## Search for a maximum gap near the Fermi level target among nitrogen-doped crystals

Which of the 11 nitrogen-doped crystals has a maximum gap near the Fermi level of 1.376 eV, to within 0.100 eV? Calculations with r2SCAN+D3(BJ)-ATM in the unnamed plane-wave code answer this, taking one candidate at a time. The change in volume per atom of each candidate is known from earlier calculations and is listed below.

```
candidate   crystal structure                                                              defect  change in volume (%)
ThO2                   I4/mmm    N-doped, −2% biaxial strain in the (001) plane, cell of 24 atoms                  0.46
Zn6TeSe3S2                 P2                                           N-doped, cell of 24 atoms                 -5.29
In4SeS3                    Pm                                           N-doped, cell of 32 atoms                 -4.54
ZnO                  wurtzite                                           N-doped, cell of 36 atoms                 -0.04
MgO                    I4/mmm  N-doped, +0.8% biaxial strain in the (001) plane, cell of 54 atoms                  0.29
MgSb2O6              P4_2/mnm                                           N-doped, cell of 36 atoms                  0.77
Ba2LaRuO6                 P-1                                           N-doped, cell of 40 atoms                  0.36
Al2Ga2As3P              P-4m2                                           N-doped, cell of 32 atoms                 -4.06
GeC                      P3m1                                           N-doped, cell of 40 atoms                 -0.01
Ba2LaSbO6                 R-3                                           N-doped, cell of 40 atoms                  0.52
SrTiO3       cubic perovskite                                           N-doped, cell of 40 atoms                  0.57
```

For nitrogen-doped crystals, earlier results indicate that the maximum gap near the Fermi level is mostly larger where the change in volume per atom is larger. The search uses this as a guide.

The first candidate is N-doped Al2Ga2As3P, with a maximum gap near the Fermi level of 0.865 eV. The value is below the target, which calls for a larger change in volume per atom. N-doped ZnO, at -0.04 %, gives 0.967 eV. The result falls short of the target. The next candidate has a larger change in volume per atom: N-doped MgSb2O6 (0.77 %), giving 1.914 eV. From a straight line through the two latest results, the change in volume per atom sought is about 0.31 %, so N-doped MgO, whose change in volume per atom of 0.29 % is nearest among those remaining, is calculated next. It gives 4.335 eV. The result for N-doped MgO runs counter to the expected trend and moves away from the target, which shows that more than the change in volume per atom is involved. Further candidates are calculated. Since the value lies above the target, N-doped GeC is chosen for its smaller change in volume per atom of -0.01 %. It yields 1.387 eV. The tolerance is met, and this crystal is the one looked for. The search took five runs.